For SeS2 (C2), which pressure gives a volume per atom of 20.822 Å³? A result within 0.300 Å³ counts. We find out with PBE+D3(BJ) in the unnamed code. Only a fixed set of settings can be run: 0, 1, 2 and 4 GPa.

The first try is at 1 GPa, and it gives 22.263 Å³. With the value too high, we look to what we know: pressure lowers the volume per atom. This points to 4 GPa, which gives 19.968 Å³. Using a straight line through the last two runs, we expect the target near 2.9 GPa. The closest setting is 2 GPa, and it gives 21.287 Å³. Neither 2 GPa nor 4 GPa gives a result within the tolerance. These two settings sit next to each other, and 20.822 Å³ lies between what they give. So there is no setting left to try. The nearest result comes from 2 GPa: 21.287 Å³. Joining the two results with a straight line gives about 2.7 GPa for the target.